You want to know what biaxial strain in the (001) plane brings the minimum direct gap of B4SbAs3 (Cm) to 1.28 eV, give or take 0.01 eV. I find out with LDA in VASP. I can run the calculations at -3, -2, -1 and 0 % and at no other settings.

At -1 %, the first run comes out at 1.22 eV. The value lies below the target. To find the direction, I add a run at 0 %, which gives 1.19 eV.

From the last two runs, a linear estimate gives about -3.0 %. The nearest available setting is -3 %, and there I get 1.28 eV. That is within the tolerance, and the search stops here.

You can find every run from above in this table, kept in the order in which I made them.

\begin{tabular}{lr}
\hline
strain (\%) & minimum direct gap (eV) \\
\hline
-1 & 1.22 \\
0 & 1.19 \\
-3 & 1.28 \\
\hline
\end{tabular}